## A search among crystals that contain gallium for a given maximum zone-centre phonon frequency without LO shift

To find a crystal among 11 crystals that contain gallium whose maximum zone-centre phonon frequency without LO shift equals 675.94 cm⁻¹ within 20.00 cm⁻¹, we calculated the maximum zone-centre phonon frequency without LO shift candidate by candidate using MACE-MPA-0 in MACE. The following table gives, for each candidate, the mean nearest-neighbour distance known from earlier calculations.

```
candidate,mean nearest-neighbour distance (Å)
ScGaN2 (R3m),2.0131
AlGaO3 (R-3),1.9111
GaIn4P5 (R3m),2.5282
NaEuGa6 (P4/mmm),3.0189
Ga2W (P6_3/mmc),2.5407
Lu3GaN4 (Pm-3m),2.3264
GaRu (CsCl type),2.6312
GaN (zinc blende),1.9649
AlGaAu (P4mm),2.5826
MnGa2FeF10 (C2/m),1.9236
YGa3N4 (Cmmm),2.1399
```

Among crystals that contain gallium, earlier results indicate that a larger mean nearest-neighbour distance is mostly accompanied by a lower maximum zone-centre phonon frequency without LO shift. This relation was used to select the next candidate.

The first candidate, GaN, gives a maximum zone-centre phonon frequency without LO shift of 498.41 cm⁻¹. As the value lies below the target, the search continued with AlGaO3, which has a smaller mean nearest-neighbour distance of 1.9111 Å and gives 689.20 cm⁻¹. The crystal thus meets the target of 675.94 cm⁻¹ within the tolerance and is the one the search was aimed at.